**Tuning the density of Zn2Be2Te3S (Cm) by biaxial strain in the (001) plane**

Exercise: at which biaxial strain in the (001) plane does the density of Zn2Be2Te3S (Cm) reach 4.966 g/cm³, within 0.009 g/cm³? Calculations with AM05 in SIESTA answer this. The available settings are limited to 0, +1, +2 and +3 %.

A first run at 0 % yields 5.083 g/cm³.

With the value too high and given that stretching a crystal usually lowers its density, the search moves to +1 %. Result: 5.022 g/cm³.

By a straight line through the last two runs, the target lies at about +1.9 %. Running +2 %, the closest available, yields 4.962 g/cm³.

The result meets the target 4.966 g/cm³ within the tolerance, so no further run is needed.